**Share of V replaced by Sn as a handle on the lattice parameter b of V3MoO8 (Immm)**

What we want is the share of V replaced by Sn at which V3MoO8 (Immm) has a lattice parameter b of 6.70 Å, give or take 0.01 Å. To find it, we run PBEsol calculations in VASP 6.6.1. Before guessing, remember that the setting can only be 0, 33.3, 66.7 and 100 %, because those are the runs we are able to do.

First we try 66.7 %, which gives 6.56 Å. This falls short of the target. One result alone doesn't tell us which way to go, so a second run at 33.3 % follows and gives 6.50 Å. We stepped away from the target there. On the other side, at 100 %, the result is 6.69 Å. This one meets the target, since 100 % gives 6.69 Å, and we needed three runs to get there.